Calculations with PBEsol in VASP 6.6.1 were used to find the pressure at which NaH2ClO (Cmcm) attains a band gap of 5.529 eV, within 0.020 eV. Calculations can be performed only at the following settings: 0, 1.5, 3 and 4.5 GPa.

The calculation at 0 GPa, the first of the series, gave 5.094 eV. With the first run placed at the end of the range and its value found to be too low, the settings on one side were excluded. The calculation at 3 GPa followed and gave 5.421 eV. A straight line through the last two runs reaches the target at about 4.0 GPa. The nearest available setting, 4.5 GPa, gave 5.541 eV. With this, the target was reached to within the tolerance after three runs in total.

The runs described above are listed in the following table in the order in which they were performed.

| pressure (GPa) | band gap (eV) |
|---|---|
| 0 | 5.094 |
| 3 | 5.421 |
| 4.5 | 5.541 |